**Ti3WO8 (P2/m): finding the pressure that gives a chosen lattice parameter c**

The task is to find the pressure that gives Ti3WO8 (P2/m) a lattice parameter c of 9.27 Å, to within 0.01 Å. The lattice parameter c is calculated with PET-MAD-S 1.6 in UPET 0.3.1. The available runs are limited to 0, 2.5, 5 and 7.5 GPa.

At 0 GPa, the calculation yields 9.35 Å. The current value is too high. Since pressure usually shortens the lattice parameters, the setting should move accordingly. The next run uses 2.5 GPa. Its value is 9.31 Å. A straight line through the last two runs reaches the target at about 5.0 GPa. The nearest available setting is 5 GPa, and it gives 9.27 Å. The result falls within the tolerance around the target. The search is complete after three runs.